The task: find, among 12 crystals of space group Pm that contain phosphorus, one with a density of 3.6 g/cm³, to within 0.1 g/cm³. Each candidate is calculated separately with PBEsol in Quantum ESPRESSO. Each candidate has a known mean atomic mass, as follows:

\begin{tabular}{lr}
\hline
candidate & mean atomic mass (u) \\
\hline
Al4PN3 & 22.62 \\
Ga4AsPN2 & 51.60 \\
MnCo4W3P4 & 80.51 \\
Ga4Sb2AsP & 78.54 \\
Al2Ga2AsP3 & 45.16 \\
In4Sb2AsP & 101.09 \\
Al4Sb2AsP & 57.17 \\
Ca12As3PN4 & 39.64 \\
Al4SbAs2P & 51.31 \\
GaIn3As3P & 83.74 \\
Ga2InBP4 & 48.62 \\
Ga2In2SbAs2P & 83.96 \\
\hline
\end{tabular}

Earlier results for crystals of space group Pm that contain phosphorus show that a higher mean atomic mass mostly goes with a higher density. This guides the choice. For Ga2InBP4, the first candidate, the density is 4.3 g/cm³. Since the result is too high, we choose a crystal with a lower mean atomic mass. This is Ca12As3PN4, at 39.64 u. Its result is 3.2 g/cm³. From a straight line through the two most recent points, a mean atomic mass of about 42.91 u is expected to meet the target. Among those left, Al2Ga2AsP3 (45.16 u) is nearest, and its result is 3.6 g/cm³. So the search ends with this crystal, close enough to 3.6 g/cm³.